The biaxial strain in the (001) plane is sought at which ScGa2Mo (Pmm2) has a mean nearest-neighbour distance of 2.772 Å within 0.002 Å. Each run is an SCAN calculation in GPAW. The choice of setting is restricted to -1, 0, +1 and +2 %.

The search begins at 0 %, giving 2.757 Å. So far the value is too low, and stretching a crystal usually moves its atoms apart. This points to +1 %, which gives 2.771 Å. This meets the target within the tolerance, and no further runs are needed.